There are 14 carbon-doped crystals to choose from. We want one whose change in volume per atom is -2.2 %, to within 0.3 %. The change in volume per atom is calculated for each candidate in turn, with GPAW at the PBE level.

We already have distances to the site's neighbours for all candidates from earlier calculations. They are listed below.

```
candidate  crystal structure                                                               defect  mean distance to neighbours (Å)
Al4SbAsP2              P-42m                                            C-doped, cell of 32 atoms                            2.022
Si3N4                  I-43d                                            C-doped, cell of 28 atoms                            1.834
SiGe2Sn                 P3m1                                            C-doped, cell of 36 atoms                            2.132
ZrN                rock salt                                            C-doped, cell of 32 atoms                            2.282
GeS                      R3m    C-doped, −3% biaxial strain in the (0001) plane, cell of 32 atoms                            1.745
H4NF                  P6_3mc                                            C-doped, cell of 36 atoms                            1.232
NbH2                fluorite                                            C-doped, cell of 24 atoms                            1.994
Li2Zn2AsP                R3m  C-doped, +1.2% biaxial strain in the (0001) plane, cell of 24 atoms                            2.312
SiGe5N8                 R-3m                                            C-doped, cell of 28 atoms                            1.985
Si3Ge4Sn                Amm2                                            C-doped, cell of 32 atoms                            2.107
Ge5SnN8                 R-3m                                            C-doped, cell of 28 atoms                            2.065
AlInAsP                 P3m1                                            C-doped, cell of 36 atoms                            2.155
Ga4InAs5                 R3m                                            C-doped, cell of 30 atoms                            2.160
Al4AsP3                P-4m2   C-doped, +1.5% biaxial strain in the (001) plane, cell of 32 atoms                            2.036
```

For carbon-doped crystals, earlier results link distance to the site's neighbours and change in volume per atom. As the distance to the site's neighbours rises, the change in volume per atom usually falls. The choice follows that link.

The search begins with C-doped SiGe5N8, which gives 1.0 %. Above target. The next choice is C-doped ZrN, with a larger distance to the site's neighbours of 2.282 Å. Its result is 0.5 %. This is too high. So we pick a crystal with a larger distance to the site's neighbours: C-doped Li2Zn2AsP, at 2.312 Å. It gives -2.3 %. This crystal meets the target of -2.2 % within the tolerance. We stop here, after three runs.